One at a time, 8 calcium vacancies in crystals that contain arsenic are calculated with PET-OMat-S in UPET until one reaches a defect formation energy of 3.3 eV, within 0.1 eV.

For each candidate, the outward shift of the neighbours from earlier calculations is as follows:

| candidate | crystal structure | defect | mean outward shift of neighbours (Å) |
|---|---|---|---|
| Ca2Al3As3 | P4mm | Ca vacancy (next to 8 Al and 4 As), cell of 31 atoms | -0.214 |
| Ca3In2As4 | Pnnm | Ca vacancy (10-fold site), cell of 35 atoms | -0.016 |
| Ca4LiGaAs4 | Cm | Ca vacancy (6-fold site), cell of 29 atoms | 0.068 |
| Ca2AsCl | P3m1 | Ca vacancy (4-fold site), +1.5% biaxial strain in the (0001) plane, cell of 35 atoms | 0.021 |
| Ca4In4SbAs3 | R3m | Ca vacancy (site 2 of 2), cell of 23 atoms | -0.008 |
| CaCd2As2 | P-3m1 | Ca vacancy, cell of 29 atoms | 0.000 |
| CaAgAs | P-62m | Ca vacancy, cell of 26 atoms | -0.033 |
| Ca3As2P | P-62m | Ca vacancy (site 2 of 2), cell of 35 atoms | 0.089 |

In earlier results for calcium vacancies in crystals that contain arsenic, those with a larger outward shift of the neighbours mostly have a higher defect formation energy. The choice of candidate follows this trend.

For the Ca vacancy in Ca2Al3As3, the first candidate, the defect formation energy comes out as 1.1 eV.

Too low, so the search moves to a larger outward shift of the neighbours and takes the Ca vacancy in Ca3In2As4 (-0.016 Å), which yields 3.7 eV.

Drawing a straight line through the two latest points gives an outward shift of the neighbours near -0.046 Å, so the Ca vacancy in CaAgAs (-0.033 Å) is next. It gives 3.3 eV.

The target is met by the Ca vacancy in CaAgAs, at 3.3 eV, after three runs.